Choice of share of Ga replaced by Al for a target mean nearest-neighbour distance in GaSb (zinc blende)

The share of Ga replaced by Al at which the mean nearest-neighbour distance of GaSb (zinc blende) equals 2.6565 Å, to within 0.0009 Å, is found by calculations in GPAW with PBEsol. Only the following settings are available for calculation: 0, 25, 50, 75 and 100 %.

The search begins at 100 %, where the value is 2.6640 Å. The first run, made at the end of the available range, gave too high a value. This leaves the settings on one side only. Of these, 50 % is next, and it yields 2.6535 Å. From the last two runs, a straight line puts the target near 64 %. Taking the closest setting, 75 %, gives 2.6571 Å. The result lies within the tolerance, and the search stops here, after three runs.

All runs are summarised below, in the order of execution.

```json
[
  {"share replaced (%)": 100, "mean nearest-neighbour distance (Å)": 2.6640},
  {"share replaced (%)": 50, "mean nearest-neighbour distance (Å)": 2.6535},
  {"share replaced (%)": 75, "mean nearest-neighbour distance (Å)": 2.6571}
]
```